Screening crystals that contain magnesium by minimum direct gap

Among 11 crystals that contain magnesium, we look for one whose minimum direct gap is 1.801 eV, to within 0.100 eV. Each candidate is calculated in turn with mBEEF, using VASP 6.6.1. The following table gives, for each candidate, the mean nearest-neighbour distance obtained in earlier calculations.

| candidate | structure | mean nearest-neighbour distance (Å) |
|---|---|---|
| MgTe | P4_2/mnm | 2.7807 |
| Mg2Cd3Te5 | I-4m2 | 2.8160 |
| MgS | P4_2/mnm | 2.4258 |
| MgPb2S3 | P-3m1 | 2.8186 |
| MgSc2HfO6 | R3 | 2.0503 |
| MgHfAl2O6 | R3 | 1.8986 |
| MgSe | zinc blende | 2.5709 |
| MgCd2HgS4 | I-42m | 2.4912 |
| MgZnSe2 | P-4m2 | 2.5082 |
| Mg4ClF7 | Pm | 2.0315 |
| Mg2Cd3Se5 | I-4m2 | 2.6123 |

Earlier results for crystals that contain magnesium show that those with a larger mean nearest-neighbour distance mostly have a smaller minimum direct gap. This guides the choice of the next candidate.

First we calculate Mg4ClF7, which gives 5.357 eV. The result lies above the target. We therefore turn to a crystal with a larger mean nearest-neighbour distance, namely MgTe (2.7807 Å), and obtain 3.412 eV. Since the value is too high, the next candidate is MgPb2S3, with a larger mean nearest-neighbour distance of 2.8186 Å. Its result is 1.438 eV. The value falls short, so we pick Mg2Cd3Te5, whose mean nearest-neighbour distance is smaller at 2.8160 Å. It yields 1.846 eV. This crystal is therefore the one we were looking for.